**Screening crystals that contain lead for a target formation energy**

In this exercise, we search 13 crystals that contain lead for one with a formation energy of −2.8237 eV/atom, to within 0.1000 eV/atom. Each candidate is calculated separately with PBE in SIESTA 5.4.2. Earlier calculations give the volume per atom of each candidate, listed in the table below.

```
candidate    structure  volume per atom (Å³)
CaZr2PbO6       P4/mmm                14.432
HfSnPb2O6         Pmm2                14.616
CaMoPb2O6        Fm-3m                14.559
GePb             I-4m2                26.978
Na8Al3InPb4      P-6m2                29.654
Cd7Pb           P4/mmm                23.164
SiSnPb              Cm                33.060
TiTaPb2O6        Fm-3m                13.145
GaPb6Bi           R-3m                31.508
SnPb             I-4m2                31.322
Li4Cd2SnPb        R-3m                19.519
Ni2HgPb          P-6m2                18.330
ZrHfPb2O6         P4mm                14.777
```

We pick candidates with one trend in mind. In earlier results for crystals that contain lead, a larger volume per atom mostly came with a higher formation energy.

We start with SiSnPb. Its formation energy is 0.2453 eV/atom. The value is too high, so we choose CaZr2PbO6, which has a smaller volume per atom of 14.432 Å³. The calculation gives −2.8779 eV/atom. This lies within the tolerance of the target, so we have found our crystal.